For BiSb5Te6Se3 (single layer), the strain along a shortest lattice vector under uniaxial stress is sought at which the band gap equals 0.741 eV to within 0.005 eV. Each run uses revPBE+D3(BJ) in CP2K 2026.2. Before these calculations, all structures had been relaxed with PBEsol. The available settings are limited to -1.5, 0, +0.75 and +1.5 %.

The search begins at 0 %, with a result of 0.725 eV. The result is too low. With only one point the direction is unknown, so the next run is at +0.75 %, giving 0.686 eV. The value moved away from the target. A run on the other side, at −1.5 %, gives 0.744 eV. The target is reached at −1.5 %, where the value is 0.744 eV. In total, three runs were made. Exactly 0.741 eV would require about −1.263 %, as interpolation between the runs shows.